### Screening crystals of space group C2 for a chosen density

The question is which of 14 crystals of space group C2 has a density of 6.62 g/cm³. A tolerance of 0.20 g/cm³ is allowed. Each candidate is calculated one at a time with PBEsol in GPAW 26.7.0.

For every candidate, the mean atomic mass is already known. It is listed below.

| candidate | mean atomic mass (u) |
|---|---|
| AlGaIn4Sb2As4 | 92 |
| KInP2S7 | 40 |
| ZrHfTi2Si4Ge4 | 64 |
| ZnHgSnSe2S2 | 87 |
| LiAgP2S6 | 37 |
| Te8Se | 122 |
| AlGa3InAs5 | 73 |
| ZnHgSiSe2S2 | 74 |
| Zn2Si2As3P | 55 |
| TiO2 | 27 |
| CsCdI2Br | 116 |
| MnCrP8 | 35 |
| Ba4Si7Ge | 68 |
| Si3GeC2 | 30 |

Among crystals of space group C2, a higher mean atomic mass mostly goes with a higher density. Earlier results show this. We use it to pick the next candidate. The first calculation is for CsCdI2Br. It yields 5.12 g/cm³. Too low. The next candidate needs a higher mean atomic mass. We take Te8Se, at 122 u. The result is 6.57 g/cm³. This crystal fits. The search is complete after two runs.